### Tuning the density of Zr3TiO8 (I-42m) by varying the biaxial strain in the (110) plane

At what biaxial strain in the (110) plane does the density of Zr3TiO8 (I-42m) reach 5.586 g/cm³, to within 0.010 g/cm³? We answer this with calculations using rigid-ion Morse in LAMMPS 22 Jul 2025. Calculations can only be run at the following settings: -2, -1, 0, +1 and +2 %.

The first run, at 0 %, gives 5.554 g/cm³. At this stage the value is too low. We know that stretching a crystal usually lowers its density, so we move to -2 % and obtain 5.677 g/cm³. Since the target falls between the values obtained at -2 % and 0 %, we try -1 %, which lies between them, and obtain 5.615 g/cm³. The search ends without a match. Settings -1 % and 0 % are neighbours and their results lie on either side of 5.586 g/cm³, but both miss the tolerance. Of the two, -1 % comes closest with 5.615 g/cm³. Joining the two results with a straight line gives an estimate of about -0.5 % for the target.